## Search among crystals that contain potassium for a target refractive index

Among 9 crystals that contain potassium, one with a refractive index of 1.528, within 0.020, was sought. Candidates were calculated one after another with PBEsol in VASP. Earlier calculations had already given the band gap for every candidate. These values are shown in the table.

\begin{tabular}{lr}
\hline
candidate & band gap (eV) \\
\hline
K2AgBr3 (P-3m1) & 2.38 \\
Cs3KF4 (Pm-3m) & 5.15 \\
KNa2AuO2 (I4mm) & 2.01 \\
K3NaTe2O6 (P-3) & 3.46 \\
KLaHf2O6 (Fm-3m) & 2.81 \\
KAlAgF5 (Pmmm) & 3.07 \\
Rb3KNa4Te4 (P-43m) & 1.93 \\
RbKMg2F6 (Fm-3m) & 7.13 \\
K3ZnH5 (I4/mcm) & 3.51 \\
\hline
\end{tabular}

Earlier data on crystals that contain potassium linked a larger band gap with a lower refractive index in most cases. This relation, limited to crystals that contain potassium, directed the search. The first candidate was K2AgBr3, with a calculated refractive index of 1.843. Above target, so the search moved to a larger band gap: Cs3KF4 (5.15 eV) gave 1.524. This crystal met the target, so the search stopped here.